**A search of crystals with the spinel structure that contain oxygen for a target volume per atom**

We wish to identify which of 10 crystals with the spinel structure that contain oxygen comes within 0.1 Å³ of a volume per atom of 12.6 Å³. Each candidate is calculated separately in MACE with MACE-MPA-0.

The following table lists the known mean atomic mass of each crystal.

\begin{tabular}{lr}
\hline
candidate & mean atomic mass (u) \\
\hline
CdNi2O4 & 41.97 \\
TiCu2O4 & 34.14 \\
MgFe2O4 & 28.57 \\
MgCu2O4 & 30.77 \\
MnIn2O4 & 49.80 \\
MnGa2O4 & 36.91 \\
CdFe2O4 & 41.16 \\
MnAl2O4 & 24.70 \\
MgGa2O4 & 32.54 \\
MgRh2O4 & 42.02 \\
\hline
\end{tabular}

To choose among the candidates, we can draw on earlier results for crystals with the spinel structure that contain oxygen. In these, crystals with a higher mean atomic mass mostly have a larger volume per atom.

A first calculation is made for MgCu2O4. The result is 10.7 Å³. The result lies below the target. We therefore turn to MnIn2O4, which has a higher mean atomic mass of 49.80 u, and obtain 13.7 Å³. If we draw a straight line through the last two results, we expect the target near a mean atomic mass of 42.82 u. The closest remaining crystal is MgRh2O4 (42.02 u), which yields 11.6 Å³. After three runs, the search can be brought to a close. The results so far, read together with the guiding rule, place the mean atomic mass of the wanted crystal between 42.02 u and 49.80 u. None of the candidates not yet tried lies in this interval. The nearest value obtained was that of MgRh2O4, at 11.6 Å³.